### Finding a suitable density among crystals of space group Pmmm

Among 10 crystals of space group Pmmm, we search for one whose density equals 5.77 g/cm³ to within 0.30 g/cm³. Each candidate is calculated in turn with PBE in VASP. We start from the mean atomic mass of the candidates, which is known and listed here.

```
candidate    mean atomic mass (u)
AlIn3Sb3As                    101
HfSi2PbO8                      47
YScIn2N4                       52
BaSrZrTiO6                     46
RbHf2AlSO5                     58
Mn6CoPt5                      114
GaCu2Ag3Pd2                    92
Al3GaCu2                       46
ZrNbCN                         53
CuPt3                         162
```

For crystals of space group Pmmm, earlier results indicate that the density is mostly higher where the mean atomic mass is higher. This relation helps in choosing which candidate to try.

We begin with HfSi2PbO8, for which the calculation gives 7.15 g/cm³. Since the value is too high, we move to a crystal with a lower mean atomic mass, namely BaSrZrTiO6 at 46 u. Its result is 5.57 g/cm³. The search thus ends with this crystal, which matches the target of 5.77 g/cm³ within the tolerance. In total it took two runs.